# The share of Al replaced by Ga at which Al2InN3 (Cmc2_1) reaches the lattice parameter a I was after

At which share of Al replaced by Ga does the lattice parameter a of Al2InN3 (Cmc2_1) come to 9.8808 Å, within 0.0080 Å? I tried to answer this with PBEsol calculations in the unnamed plane-wave code. Only the following settings could be computed: 0, 25, 50, 75 and 100 %.

At 0 %, the result is 9.7567 Å.
Because I had started at an extreme setting and fallen short, there was only one direction left to go. I moved to 50 % and obtained 9.8304 Å.
A straight line through the last two runs reaches the target at about 84 %. The nearest setting available is 75 %, and it gives 9.8664 Å.
That step went the right way but not far enough, so I went further, to 100 %. It gives 9.9061 Å.
So the target of 9.8808 Å cannot be hit with the settings on offer. It lies between the results for the neighbours 75 % and 100 %, neither within the tolerance. The best of the two is 75 %, with 9.8664 Å. If the value changed in a straight line between them, it would reach the target at about 84 %.